In this exercise we ask at which biaxial strain in the (001) plane the volume per atom of SrCaCd4Bi4 (P2/m) reaches 30.6 Å³, within 0.1 Å³. We answer the question with PET-MAD-S 1.6 calculations in UPET 0.3.1. Keep in mind that runs are available only at -3, -1.5, 0, +1.5 and +3 %, so the answer has to be one of these values.

As a starting point we take +3 %, and the result is 33.1 Å³. Since the value is too high and stretching a crystal usually gives it more volume, there is no need to test settings on the other side. The next run, at +1.5 %, produces 32.5 Å³. If we draw a straight line through the two most recent results, it meets the target near -3.2 %. We therefore run at -3 %, the closest setting we can use, and get 30.7 Å³. Since the value now falls within the tolerance, no further runs are needed, and the search finishes after three runs.